**Dependence of the maximum zone-centre phonon frequency without LO shift of LiO (P6_3/mmc) on biaxial strain in the (11-20) plane**

For LiO (P6_3/mmc), the biaxial strain in the (11-20) plane was sought at which the maximum zone-centre phonon frequency without LO shift equalled 830.08 cm⁻¹ to within 0.80 cm⁻¹. The maximum zone-centre phonon frequency without LO shift was calculated with PBEsol using the unnamed plane-wave code. Runs were possible only at the following settings: -1, 0, +1 and +2 %.

The initial setting was 0 %, for which 824.78 cm⁻¹ was obtained.

The result fell short of the target. With only one run, the direction of change was not yet known, so a further run was made at +1 %, which gave 819.73 cm⁻¹.

A straight line through the last two results reached the target at about -1.0 %. The nearest available setting was -1 %, which gave 830.56 cm⁻¹.

The value was within the tolerance, so the search concluded after three runs.